For HfO2 (P4_2/nmc), the share of Hf replaced by Ti is varied until the electronic permittivity is 5.89 within 0.10. Each run is a PBEsol calculation in VASP 6.6.1. We can run at 0, 25, 50, 75 and 100 %, nothing in between.

At 25 % the result is 5.47. Too low, with no direction known from one run. Second run at 0 %: 5.13. By a straight line through the last two points, the target lies at about 56 %. The run at 50 %, the closest setting available, gives 5.86. Close enough to 5.89, and the search stops here.

All runs above, in order of execution:

```
share replaced (%)	electronic relative permittivity
25	5.47
0	5.13
50	5.86
```